We searched for the share of Ca replaced by Mg at which the mean nearest-neighbour distance of Ca3N2 (R-3c) equals 2.16 Å to within 0.01 Å. All runs used PBEsol as implemented in the unnamed plane-wave code. Only the settings 0, 33.3, 50, 83.3 and 100 % can be computed.

A first calculation at 33.3 % yielded 2.19 Å. The result exceeded the target. A second run at 83.3 % was needed to see which way to move, and it gave 2.11 Å.

A straight line through the last two runs reaches the target at about 52 %. The nearest available setting is 50 %, which gave 2.16 Å. This lies within the tolerance of the target value. No further runs are needed.